## TaNbP2 (Pmm2): the share of P replaced by C that gives a wanted lattice parameter b

Question: which share of P replaced by C gives TaNbP2 (Pmm2) a lattice parameter b of 3.08 Å, to within 0.02 Å? Runs with SIESTA at the PBEsol level settle it. Runs are available only at 0, 12.5, 62.5, 87.5 and 100 %.

Starting at 0 %, we obtain 3.32 Å. Since the first run was already at an end of the range and came out too high, all remaining settings lie on one side. 12.5 % is next and gives 3.27 Å. A straight line through the last two runs reaches the target near 60 %. The nearest available setting, 62.5 %, gives 3.07 Å. The target, 3.08 Å, is met within tolerance, and the search ends.